A target electron affinity among films with (11-20) faces that contain phosphorus

The aim is to find, among 12 films with (11-20) faces that contain phosphorus, one with an electron affinity of 3.535 eV, within 0.040 eV. Candidates are calculated one by one with HSEsol in VASP 6.6.1. Before these calculations, each structure was relaxed with PBEsol. Known values of the band gap, from earlier calculations:

| candidate | crystal structure | film | band gap (eV) |
|---|---|---|---|
| Al4SbAs2P(11-20) | R3m | 4.1 Å | 2.510 |
| Al2InAsP2(11-20) | P3m1 | 4.0 Å | 2.661 |
| Al2SbP(11-20) | P3m1 | 6.1 Å | 1.085 |
| Ga2In2AsPN2(11-20) | – | 7 Å, P at the surface | 0.375 |
| In4AsP3(11-20) | – | 10 Å, As at the surface | 1.509 |
| Al5As2P3(11-20) | R3m | 7.9 Å | 1.875 |
| Al2PN(11-20) | P3m1 | 6.9 Å | 2.363 |
| Al2AsP(11-20) | R3m | 15.8 Å | 1.681 |
| Ga2AsP(11-20) | R3m | 7.8 Å | 1.684 |
| In20As3P15N2(11-20) | – | 10 Å, N at the surface | 1.392 |
| AlInP2(11-20) | R3m | 8.0 Å | 2.052 |
| Mg3P2(11-20) | P-3m1 | 12.4 Å | 1.586 |

In earlier results for films with (11-20) faces that contain phosphorus, band gap and electron affinity mostly move in opposite directions. A candidate with a larger band gap is therefore expected to have a smaller electron affinity.

1. The search starts with In20As3P15N2(11-20), which gives 4.098 eV.
2. Above the target. AlInP2(11-20) has a larger band gap, 2.052 eV, and gives 3.948 eV.
3. The result exceeds the target, so a crystal with a larger band gap follows. Al2InAsP2(11-20), with 2.661 eV, gives 3.525 eV.

This crystal meets the target of 3.535 eV, and the search ends after three runs.